Which biaxial strain in the (100) plane gives W2Se3S (C2/m) a mean nearest-neighbour distance of 2.494 Å, within 0.001 Å? Calculations with MACE-MPA-0+D3(BJ), carried out in MACE, settle this. Calculations are available only at 0, +1, +2 and +3 %.

A first run at 0 % gives 2.479 Å.
So far the value is too low. The relevant fact is that stretching a crystal usually moves its atoms apart. Accordingly, +2 % is tried next. Its result is 2.495 Å.
The target of 2.494 Å is thus met within the tolerance. The search ends after two runs.